Among 13 crystals that contain zinc, we look for one with a volume per atom of 25.340 Å³, within 0.600 Å³. The volume per atom is calculated with PBE using VASP, for one candidate after another. Each candidate's mean atomic mass is known in advance. The values are as follows.

<table>
<tr><th>candidate</th><th>structure</th><th>mean atomic mass (u)</th></tr>
<tr><td>Li2Zn2AsP</td><td>R3m</td><td>42</td></tr>
<tr><td>ZnSnN2</td><td>F-43m</td><td>53</td></tr>
<tr><td>Ca2MgZn3O6</td><td>R3</td><td>33</td></tr>
<tr><td>PrZn2Co2</td><td>Cmcm</td><td>78</td></tr>
<tr><td>Zn4Se3O</td><td>P-43m</td><td>64</td></tr>
<tr><td>ZnGeO2</td><td>Cmc2_1</td><td>43</td></tr>
<tr><td>Ta6ZnNi</td><td>Pm-3</td><td>151</td></tr>
<tr><td>Mn2ZnCdO4</td><td>P4/mmm</td><td>44</td></tr>
<tr><td>ZrZn3</td><td>Fm-3m</td><td>72</td></tr>
<tr><td>ZnSnO3</td><td>P2/c</td><td>46</td></tr>
<tr><td>ZnCu4</td><td>P-6m2</td><td>64</td></tr>
<tr><td>Zn2CdSe3</td><td>Cmc2_1</td><td>80</td></tr>
<tr><td>MgZn5Pb2Te8</td><td>P3m1</td><td>112</td></tr>
</table>

Since earlier results for crystals that contain zinc show that a higher mean atomic mass mostly goes with a larger volume per atom, we can use the mean atomic mass to guide the choice.

The first candidate is Li2Zn2AsP, with a volume per atom of 16.775 Å³. As the value falls short of the target, a crystal with a higher mean atomic mass is chosen next. This is Zn2CdSe3, at 80 u, and the result is 25.505 Å³. That is close enough to 25.340 Å³, and the search ends with this crystal.